The question is simple: for which biaxial strain in the (001) plane does the in-plane stress of GeC (zinc blende) come to 4.0 GPa, within a margin of 0.7 GPa? Calculations with revPBE+D3(BJ) in CP2K 2026.2 supply the answer. Any answer has to come from a short list, since runs are available at -2, -1, +1 and +2 % and nowhere in between.

Starting at +2 %, we obtain 6.8 GPa. Because more stretching needs more tensile stress, a value that is too high points towards -1 %. Running that setting yields -3.8 GPa.

A linear estimate from the last two runs points to roughly +1.2 %, so the next run is at +1 %, the nearest available, giving 3.5 GPa. The result is within the tolerance, so the search finishes after three runs.